ScCuS2 (P3m1): lattice parameter a against pressure

Question: at which pressure does the lattice parameter a of ScCuS2 (P3m1) reach 3.726 Å, within 0.004 Å? We answer this with PET-MAD-S 1.6 calculations in UPET. Runs are only possible at 0, 1.5, 3 and 6 GPa.

The search begins at 0 GPa, with a result of 3.740 Å. So far the result is too high. From physics, pressure usually shortens the lattice parameters. The next setting is chosen on the side this points to. 1.5 GPa gives 3.718 Å. 0 GPa and 1.5 GPa are neighbours among the available settings. Their results bracket the target of 3.726 Å. Neither result is close enough. The better of the two is 1.5 GPa, which gives 3.718 Å. On a straight line between them, the target would sit at about 1.0 GPa.